The question was at which biaxial strain in the (001) plane the minimum direct gap of Li4ZrTiSi2O10 (P4mm) reaches 3.811 eV, within 0.020 eV. I answered it with RPBE calculations in SIESTA. These calculations start from structures that had already been relaxed with PBEsol. Only -2.4, -1.2, 0, +1.2 and +2.4 % are available as settings for these runs.

The run at -1.2 % came first, with 3.735 eV. Since the value was too low and a single run gives no direction, I tried -2.4 % next and got 3.815 eV. That was close enough, so the search ended after two runs. For exactly 3.811 eV, interpolating between the runs suggests roughly -2.34 %.